Finding the pressure that sets the density of states near the Fermi level of Ta2NbCo9 (P4/mmm)

The density of states near the Fermi level of Ta2NbCo9 (P4/mmm) should come to 1.01 states/eV per atom, give or take 0.01 states/eV per atom. We vary the pressure and compute the density of states near the Fermi level with PBEsol in FLEUR. All crystal structures had been relaxed with PBE before these calculations. The search is limited to 0, 5, 10 and 15 GPa. Runs at other settings are not possible.

First run: 0 GPa, giving 1.10 states/eV per atom. After a first run at the end of the range that came out too high, only one direction is left. 5 GPa gives 1.07 states/eV per atom. From the last two runs, a straight line hits the target at roughly 15.0 GPa. At 15 GPa, the closest setting, the result is 1.01 states/eV per atom. The value is close enough. The search ends after three runs.